## Setting the lattice parameter a of SnTe (rock salt) by pressure

At which pressure does the lattice parameter a of SnTe (rock salt) reach 6.2942 Å, within 0.0100 Å? Calculations with r2SCAN in GPAW answer this question. At present, runs can be set up at 0, 1.5, 3 and 6 GPa only.

The search begins at 0 GPa, which gives 6.3577 Å.

So far the value is too high. Since pressure usually shortens the lattice parameters, the next setting lies on the side that corrects this, and 3 GPa gives 6.2329 Å.

Drawing a straight line through the last two results puts the target near 1.5 GPa, so the next run is at 1.5 GPa. It gives 6.2910 Å.

The target of 6.2942 Å is met within the tolerance, and no further runs are needed.

In the table that follows, each run is given in the order in which it was performed.

| pressure (GPa) | a (Å) |
|---|---|
| 0 | 6.3577 |
| 3 | 6.2329 |
| 1.5 | 6.2910 |